Which of these 10 films that contain germanium reaches a work function of 4.64 eV, within 0.03 eV? Candidates are calculated singly with LDA in SIESTA 5.4.2. Below, mean nearest-neighbour distance for each candidate, taken from earlier calculations.

```
candidate         crystal structure                     film  mean nearest-neighbour distance (Å)
GeSn(010)                         –   8 Å, Ge at the surface                               2.7014
Ni4Si3Ge(100)                     –  10 Å, Ge at the surface                               2.2766
Mg2Al3Cu2Ge(001)                  –  14 Å, Ge at the surface                               2.4980
Al2GeSn3(010)                     –   8 Å, Al at the surface                               2.7352
BeGeAs2(11-20)                  R3m                    5.7 Å                               2.2656
Ni3SiGe2(100)                     –   8 Å, Si at the surface                               2.2962
TiGe2(001)                        –  11 Å, Ti at the surface                               2.5968
GeSb2Te4(10-11)                R-3m                    7.3 Å                               2.8386
Li2ZnGe(110)                  F-43m                    4.3 Å                               2.5285
VGe2Sb(11-20)                   R3m                    5.5 Å                               2.5023
```

For films that contain germanium, earlier results show that those with a larger mean nearest-neighbour distance mostly have a smaller work function, so the choice follows mean nearest-neighbour distance.

Candidate 1 is BeGeAs2(11-20), which gives 5.50 eV. To bring the value down, we choose a larger mean nearest-neighbour distance. Li2ZnGe(110) has 2.5285 Å and gives 3.16 eV. A linear estimate places the target at about 2.3622 Å in mean nearest-neighbour distance. Of the remaining crystals, Ni3SiGe2(100) (2.2962 Å) is nearest. Result: 4.76 eV. This is too high, so a crystal with a larger mean nearest-neighbour distance comes next: Mg2Al3Cu2Ge(001), with a mean nearest-neighbour distance of 2.4980 Å. It gives 4.71 eV. Too high, so the next pick has a larger mean nearest-neighbour distance: VGe2Sb(11-20), 2.5023 Å, giving 4.37 eV. The results so far and the rule guiding the search place the mean nearest-neighbour distance of the wanted crystal between 2.4980 Å and 2.5023 Å. No untried candidate lies in this range, so the search ends without a match. The closest result was that of Mg2Al3Cu2Ge(001), at 4.71 eV.